Among 10 crystals of space group R-3c, we look for a mean nearest-neighbour distance of 1.9698 Å within 0.0100 Å, running SevenNet-0 calculations in SevenNet 0.13.0 for one candidate at a time. Each candidate comes with a known mean atomic mass, listed below.

| candidate | mean atomic mass (u) |
|---|---|
| ScNiO3 | 30.33 |
| Lu2O3 | 79.59 |
| In2O3 | 55.53 |
| NiCO3 | 23.74 |
| Tl2O3 | 91.35 |
| Ga2O3 | 37.49 |
| LiOsO3 | 49.03 |
| Al2O3 | 20.39 |
| LiBiO3 | 52.78 |
| GaF3 | 31.68 |

Earlier results for crystals of space group R-3c show that those with a higher mean atomic mass mostly have a larger mean nearest-neighbour distance, and this guides the choice.

For GaF3, the first candidate, we get 1.9198 Å.

We are below the target and move to a higher mean atomic mass: LiOsO3, at 49.03 u, yields 1.9459 Å.

To bring the value up, we take LiBiO3, a crystal with a higher mean atomic mass of 52.78 u. The result is 1.9738 Å.

With this result the crystal matches 1.9698 Å, and the search stops after three runs.